Choice of the biaxial strain in the (10-10) plane for a given volume per atom of InGaZnO4 (R3m)

We search for the biaxial strain in the (10-10) plane that brings the volume per atom of InGaZnO4 (R3m) to 11.54 Å³ ± 0.01 Å³. All runs use PBEsol in Quantum ESPRESSO. Runs are possible only at -1, -0.5, 0, +0.5 and +1 %.

The search begins at +0.5 %, which gives 11.71 Å³.
So far the value is too high. We know that stretching a crystal usually gives it more volume. The search therefore moves to -0.5 % and obtains 11.60 Å³.
Drawing a straight line through the last two results gives about -1.05 %. At -1 %, the nearest setting, the result is 11.54 Å³.
That is close enough to 11.54 Å³. No further runs are needed.